## Thickness of a hydrogen-capped film with (11-20) faces as a route to a target minimum direct gap in SiGe3 (R3m)

To find the thickness of a hydrogen-capped film with (11-20) faces that brings the minimum direct gap of SiGe3 (R3m) to 0.984 eV within 0.060 eV, runs with PBEsol in GPAW 26.7.0 are made at several settings. Runs could be performed at 4, 6, 7.9 and 9.9 Å and at no other settings.

At 7.9 Å, the first run yields 1.112 eV.

Too high as it stands, the result leaves the direction open, so the next run is placed at 9.9 Å. It gives 0.945 eV.

That result is within the tolerance, and no further runs were needed.